The question was which of 13 crystals of three elements has a refractive index of 1.74, within 0.05. We calculated the refractive index for one candidate at a time with PBE in VASP 6.6.1.

The table below lists the minimum direct gap of each candidate, taken from earlier calculations.

```
candidate	minimum direct gap (eV)
NaAlH4 (I4_1/a)	4.731
Hf2GeN4 (I-42d)	1.724
LiBC (P6_3/mmc)	1.358
PbIBr (P4/nmm)	1.856
CsTlCl2 (P-3m1)	3.651
ZrHfO4 (I4_1/a)	4.358
Al5GaP6 (P3m1)	2.108
Mg2ZnO3 (P-6m2)	2.333
LiHF2 (R-3m)	8.270
CsAlO2 (Fd-3m)	4.285
Tl3SbS3 (R3m)	1.612
SnSiO4 (Pnc2)	2.197
K2HfCl6 (Fm-3m)	4.101
```

For crystals of three elements, earlier results indicated that the refractive index is mostly lower where the minimum direct gap is larger. The choice was guided by this. The search began with SnSiO4. Its refractive index was 2.06. Too high. The next candidate, CsTlCl2, had a larger minimum direct gap of 3.651 eV and came out at 1.74. It was within the tolerance, so this crystal was the one sought and the search stopped.